## Search over strain along [0001] under uniaxial stress for a chosen mean nearest-neighbour distance in Al2WMoN4 (P3m1)

Search over the strain along [0001] under uniaxial stress for Al2WMoN4 (P3m1), target mean nearest-neighbour distance 1.8911 Å, tolerance 0.0008 Å. Method PBEsol, program VASP. Available settings for the runs: -1.5, -0.75, 0, +0.75 and +1.5 %. No other values can be run.

The first calculation, at 0 %, yields 1.8978 Å. Current value: too high. Since stretching a crystal usually moves its atoms apart, the next setting is -0.75 %. Result: 1.8939 Å.

From a linear estimate through the last two points, the target lies at about -1.29 %. The nearest setting available is -1.5 %, which gives 1.8911 Å. The target was 1.8911 Å, and this result is within tolerance. Done.